# Identification of a crystal with a given minimum direct gap among crystals of space group P-4m2

The question is which of 10 crystals of space group P-4m2 has a minimum direct gap of 1.394 eV, within 0.060 eV. The minimum direct gap is calculated for one candidate at a time with HSE06 in the unnamed plane-wave code. The formation energy of each candidate is known from earlier calculations and is listed in the following table.

| candidate | formation energy (eV/atom) |
|---|---|
| Ga3AuAs2Se2 | -0.427 |
| Ga3CuP2Se2 | -0.569 |
| Al3CuP2Te2 | -0.584 |
| HgPbSe2 | -0.316 |
| In3AgAs2Se2 | -0.450 |
| Sc3AgAs2Se2 | -1.128 |
| Al3AgAs2Se2 | -0.680 |
| Al3CuP2Se2 | -0.767 |
| Ga3CuAs2Se2 | -0.541 |
| Ga3CuP2S2 | -0.613 |

For crystals of space group P-4m2, previous calculations indicate that the minimum direct gap is mostly smaller where the formation energy is higher. The candidates are selected on this basis. Al3CuP2Se2 is calculated first and gives 1.927 eV. The result exceeds the target. The next candidate is therefore Al3CuP2Te2, whose formation energy is higher at -0.584 eV/atom. Its result is 1.399 eV. This crystal is therefore the one sought, and the search ends.